Search among 12 crystals of space group Fm-3m for an effective electron mass of 0.69 mₑ, within 0.10 mₑ. Each effective electron mass is calculated separately, with mBJ in VASP. The geometries come from an earlier relaxation with PBEsol. Each candidate has a known band gap from earlier work. The values are these:

| candidate | band gap (eV) |
|---|---|
| K2NbBiO6 | 1.12 |
| LuTaGe2O6 | 2.36 |
| ZrGe2SnO6 | 2.55 |
| Cs2InAgCl6 | 2.27 |
| Mg2ZrSnO6 | 3.23 |
| Cs2PdF6 | 3.89 |
| K2PdF6 | 3.98 |
| NaLi7F8 | 11.86 |
| K2MgZnF6 | 8.50 |
| YTaGe2O6 | 2.20 |
| MgZnTl2H6 | 1.91 |
| Ba2MgSO6 | 3.22 |

Earlier results for crystals of space group Fm-3m show a trend. Those with a larger band gap mostly have a larger effective electron mass. This guides the choice.

The first candidate is NaLi7F8. Its effective electron mass comes out at 0.84 mₑ. Too high. Next comes a crystal with a smaller band gap, K2MgZnF6 (8.50 eV). Result: 0.64 mₑ. The result is within the tolerance. The search ends with this crystal.